Calculations with PBEsol in VASP 6.6.1 are used to find the strain along [100] under uniaxial stress at which Sc2Al3GaN6 (Cm) has a uniaxial stress of −3.02 GPa, to within 0.30 GPa. No settings other than -1, -0.5, +0.5 and +1 % were considered in the runs.

Starting at +0.5 %, a value of 1.35 GPa is obtained. It is known that more stretching needs more tensile stress. As the current value is too high, −0.5 % is run next and gives −1.45 GPa.

A linear estimate from the last two runs places the target at about −1.06 %, so the nearest available setting, −1 %, is used. It gives −3.01 GPa. With this, the tolerance is satisfied. In total, three runs were made.